Among 17 crystals that contain hafnium, one with a bulk modulus of 245 GPa, within 7 GPa, is sought. Each candidate gets a separate PET-OMAD-S calculation in UPET.

For each candidate, the formation energy from earlier calculations is as follows:

| candidate | formation energy (eV/atom) |
|---|---|
| Zr3Hf3N4 (C2/m) | −1.63 |
| SrHfCu8Ge2 (Cmmm) | −0.14 |
| HfTaV2N4 (P3m1) | −1.37 |
| HfPdSi (Pnma) | −1.02 |
| ZrHfSiGe (Pm) | −0.89 |
| Zr2Hf3N5 (C2/m) | −1.96 |
| HfMo2Si6 (C222) | −0.55 |
| HfTaC2 (C2/m) | −0.90 |
| Zr2HfC3 (I4/mmm) | −0.96 |
| Zr3HfSi4 (Pm) | −1.00 |
| HfWSiC (Pmmm) | 0.29 |
| HfV3N4 (Pm-3m) | −1.30 |
| ZrHf2BC2 (P3m1) | −0.79 |
| HfTi2TaSi4 (Pm) | −0.79 |
| Zr3Hf2TiN6 (P3m1) | −1.95 |
| Zr2Hf2Ti3N7 (R3m) | −1.93 |
| Hf2TaVC2 (Cm) | −0.59 |

Within crystals that contain hafnium, earlier results indicate that the bulk modulus is mostly lower where the formation energy is higher. This guides which candidate comes next.

The first candidate is ZrHfSiGe, with a bulk modulus of 131 GPa. This is too low, so the next candidate has a lower formation energy: Zr3Hf2TiN6, at −1.95 eV/atom. It gives 249 GPa. This crystal is the one sought, and the search ends.